We want the pressure at which InAs (zinc blende) has a density of 5.838 g/cm³, within 0.020 g/cm³. To find it, runs are made with PBEsol in VASP 6.6.1. A run may be requested at 0, 1.5, 3 and 4.5 GPa, but not at any other setting.

A first calculation at 0 GPa yields 5.575 g/cm³. The value so far is too low. Since pressure raises the density, the next setting to try is 3 GPa, which gives 5.850 g/cm³. Since this is close enough to 5.838 g/cm³, the search ends at this point.